Task: find the strain along [100] under uniaxial stress at which the uniaxial stress of NiCuRh2 (Cm) reaches 2.87 GPa, within 0.30 GPa. Each trial is an LDA calculation in VASP. Runs can only be set up at the following settings: -1.5, -0.75, +0.75 and +1.5 %.

Starting at -0.75 %, the result is -1.45 GPa. So far the result is too low, and it is known that more stretching needs more tensile stress. The search therefore continues with +0.75 % and obtains 1.44 GPa. Next, a linear estimate from the last two runs gives about +1.49 %, so the run is made at +1.5 %. It gives 2.85 GPa. The target of 2.87 GPa is now met within the tolerance, and the search is complete.